Matching a wanted mean nearest-neighbour distance for LiMnAsO4 (Pnma) by adjusting the share of Mn replaced by Fe

We want the share of Mn replaced by Fe at which LiMnAsO4 (Pnma) has a mean nearest-neighbour distance of 1.815 Å, to within 0.001 Å. The runs use r2SCAN in the unnamed plane-wave code. The available settings are 0, 25, 50, 75 and 100 %. There are no runs at any other setting.

The first run is at 50 % and gives 1.811 Å. That is too low, and one run does not tell us which way to go. So a second run at 100 %: it gives 1.802 Å.

A straight line through the last two runs reaches the target at about 28 %. The nearest available setting is 25 %, which gives 1.815 Å. That meets the target of 1.815 Å within the tolerance, which ends the search.